**A crystal with a target gap between filled and empty levels among cadmium-doped crystals that contain sulfur**

To find which of 11 cadmium-doped crystals that contain sulfur reaches a gap between filled and empty levels of 1.964 eV (within 0.070 eV), I ran PBEsol in GPAW on one candidate after another.

For each candidate, the distance to the site's neighbours is known from earlier calculations and is shown below.

| candidate | crystal structure | defect | mean distance to neighbours (Å) |
|---|---|---|---|
| Ga2HgS4 | I-4 | Cd-doped, cell of 35 atoms | 2.5158 |
| AlS | – | Cd-doped, sheet, cell of 36 atoms | 2.5471 |
| ZnS | P6_3mc | Cd-doped, cell of 32 atoms | 2.4678 |
| LiAlS2 | P3m1 | Cd-doped, cell of 36 atoms | 2.5484 |
| Li2S | antifluorite | Cd-doped, cell of 48 atoms | 2.6926 |
| Ga2TeS2 | I4_1md | Cd-doped, cell of 30 atoms | 2.5926 |
| NaGaS2 | I-42d | Cd-doped, cell of 32 atoms | 2.6694 |
| GaS | – | Cd-doped, sheet, cell of 36 atoms | 2.5158 |
| Cu2ZnSnS4 | I-4 | Cd-doped, cell of 32 atoms | 2.4934 |
| SnSbPS6 | R3 | Cd-doped, cell of 36 atoms | 2.6865 |
| Ga4Se3S | – | Cd-doped, sheet, cell of 32 atoms | 2.5969 |

Among cadmium-doped crystals that contain sulfur, a larger distance to the site's neighbours has mostly gone with a smaller gap between filled and empty levels in earlier results. I relied on that when picking candidates.

The first candidate is Cd-doped Ga2HgS4, and its gap between filled and empty levels comes out as 1.687 eV. To bring the value up, Cd-doped Cu2ZnSnS4 is chosen for its smaller distance to the site's neighbours (2.4934 Å). Result: 0.080 eV. That result for Cd-doped Cu2ZnSnS4 goes against the trend, so the distance to the site's neighbours alone doesn't decide it. I continued from this point. To bring the value up, Cd-doped ZnS is chosen for its smaller distance to the site's neighbours (2.4678 Å). Result: 1.993 eV. So this is the crystal I was looking for.